# Reaching a target volume per atom in GdSn3 (Cu3Au type) by adjusting the biaxial strain in the (001) plane

This section asks what biaxial strain in the (001) plane brings the volume per atom of GdSn3 (Cu3Au type) to 25.469 Å³. A tolerance of 0.040 Å³ applies, and the calculations use PBEsol in VASP. The accessible settings are limited to -2, -1, 0, +1 and +2 %.

The first setting tried is +1 %. It gives 25.225 Å³.

So far the value is too low. The relevant fact is that stretching a crystal usually gives it more volume. Accordingly, +2 % is tried next. Its result is 25.447 Å³. This meets the target of 25.469 Å³ within the tolerance. Two runs were needed in total.